## The mean nearest-neighbour distance of crystals of space group Pnma and the choice of one crystal to match a target

We searched among 11 crystals of space group Pnma for one with a mean nearest-neighbour distance of 2.20 Å, within 0.03 Å, calculating the mean nearest-neighbour distance of one candidate at a time with PET-OMat-S+D3(BJ) in UPET.

The known mean atomic mass of each candidate is given below.

| candidate | mean atomic mass (u) |
|---|---|
| BaBr2 | 99.05 |
| BiSCl | 92.16 |
| BiSeCl | 107.80 |
| SbSBr | 77.91 |
| SbAsSe3 | 86.72 |
| PbZrO3 | 69.28 |
| HfPdSi | 104.33 |
| Mg2SiO4 | 20.10 |
| LaInSe3 | 98.13 |
| SrH2 | 29.88 |
| LuCrO3 | 54.99 |

Earlier data on crystals of space group Pnma showed a higher mean atomic mass mostly paired with a larger mean nearest-neighbour distance. The next candidate was chosen with this in mind.

We began with Mg2SiO4 and obtained 1.76 Å.

The value lay below the target, so the search moved to a higher mean atomic mass. For LuCrO3, with 54.99 u, the calculation gave 2.03 Å.

Treating the last two results as lying on a straight line suggested a mean atomic mass of about 76.96 u, so SbSBr, with 77.91 u, was calculated next, yielding 2.66 Å.

A straight line through the last two results put the target at a mean atomic mass of about 61.17 u. Of the remaining candidates, PbZrO3 came nearest, at 69.28 u, and gave 2.20 Å.

With the value inside the tolerance around the target of 2.20 Å, this crystal was the answer, found after four runs.